To find the thickness of a film with (100) faces that gives ZnCdO2 (Pmn2_1) a band gap of 0.91 eV within 0.02 eV, I ran a series of PBEsol calculations with Quantum ESPRESSO. I could run the calculations only at the following settings: 5.1, 6.8, 8.5 and 10.2 Å.

The starting point was 8.5 Å, where the value came out as 0.74 eV.

The value was too low. Since one run alone does not indicate the direction, a second run followed at 6.8 Å, giving 0.91 eV. With this value inside the tolerance, I ended the search, having made two runs.